**Biaxial strain in the (0001) plane required for a target strain normal to the plane in Te (P3_121)**

Calculations with PBE+D4, carried out in CP2K, were used to determine the biaxial strain in the (0001) plane at which the strain normal to the plane of Te (P3_121) equals 1.4 % within 0.2 %. The search is restricted to the computed settings, namely -2, -1, +1 and +2 %.

The search begins at +2 %, where the result is -1.5 %.
As a crystal that is stretched in a plane usually gets thinner across it, and the value obtained so far was too low, the search continued with -1 %. The result was 0.8 %.
From the last two points, a linear estimate puts the target at roughly -1.8 %. The nearest setting is -2 %, where the result is 1.5 %.
The search therefore ends, having required three runs in total.

For reference, every run described above is collected in the table below, in chronological order.

```
strain (%)  normal strain (%)
2                        -1.5
-1                        0.8
-2                        1.5
```